At which pressure does the density of Ni2Ir2SiGe3 (Pm) come to 11.288 g/cm³, to within 0.050 g/cm³? This is answered here by PET-OMat-S calculations using UPET. Runs are limited to the following settings: 0, 4, 8, 12 and 16 GPa.

Starting at 0 GPa, the calculation yields 10.749 g/cm³. The current value being too low, the next setting is taken on the side indicated by the fact that pressure raises the density. At 4 GPa, 11.013 g/cm³ is found. A linear estimate from the last two results places the target near 8.2 GPa. The closest setting available is 8 GPa, which yields 11.253 g/cm³. The target of 11.288 g/cm³ is thus reached within the tolerance, and the search ends here.